The task is to find the biaxial strain in the (001) plane at which the mean nearest-neighbour distance of TaAl3 (I4/mmm) reaches 2.750 Å, within 0.005 Å. Calculations with HSE06 in the unnamed code answer this. Calculations are available only at -1, 0, +1 and +2 %.

The first run is at 0 %. It gives 2.712 Å. A result that is too low calls for a change of setting. The change is chosen because stretching a crystal usually moves its atoms apart. +1 % is taken next. It yields 2.739 Å. Further in the same direction lies +2 %. The run there gives 2.766 Å. The target is 2.750 Å. It lies between the results of +1 % and +2 %, which are next to each other. Neither is close enough. The best available setting is +1 %, giving 2.739 Å. Interpolating between the two gives about +1.4 %.